### Finding the biaxial strain in the (100) plane that gives NaSbBr2Cl2 (Pm) a chosen minimum direct gap

Using PBE+D3(BJ) in Quantum ESPRESSO, we look for the biaxial strain in the (100) plane that brings the minimum direct gap of NaSbBr2Cl2 (Pm) to 2.044 eV, within 0.006 eV. You may choose only among 0, +1, +2 and +3 %, since no other settings can be run.

As a starting point, we take 0 %. The result is 2.171 eV. The first run was made at an extreme setting, and the result was above the target. This leaves settings on one side only. We therefore try +2 % next and obtain 2.108 eV.

That step was in the right direction, but short of the target. A run further on, at +3 %, gives 2.043 eV. This is within the tolerance, so the search ends after three runs.